This report follows a search among 9 crystals of two elements. The target is a band gap of 1.0 eV within 0.2 eV, and we calculate each candidate with PW91 in Quantum ESPRESSO. We relax the crystal structures with PBEsol before these calculations. Each candidate comes with a known mean atomic mass, listed below.

| candidate | mean atomic mass (u) |
|---|---|
| Si4Ge (R-3m) | 36.99 |
| Ge5C3 (P-43m) | 49.90 |
| AlN (wurtzite) | 20.49 |
| Pt3Si2 (Cmcm) | 128.28 |
| Si3Ge2 (C2/m) | 45.90 |
| ZrO2 (P4_2/nmc) | 41.07 |
| LaPt (Cmcm) | 167.00 |
| ZrSi2 (Fddd) | 49.13 |
| Y2In (P6_3/mmc) | 97.54 |

For crystals of two elements, earlier results show that the band gap mostly falls as the mean atomic mass rises, with a higher mean atomic mass giving a smaller band gap. This steers the search. The first candidate is AlN, and its band gap comes out at 4.2 eV. The result is too high, so we move to a crystal with a higher mean atomic mass: Y2In, with 97.54 u. It gives 0.0 eV. We are below the target and move to a lower mean atomic mass: Ge5C3, at 49.90 u, yields 0.0 eV. The result is too low, so we move to a crystal with a lower mean atomic mass: Si4Ge, with 36.99 u. It gives 0.5 eV. With four runs complete, we find no crystal that meets the goal of 1.0 eV. The data and the guiding rule call for a mean atomic mass from 20.49 u to 36.99 u, and no untried candidate lies in that window. The closest we get is 0.5 eV, for Si4Ge.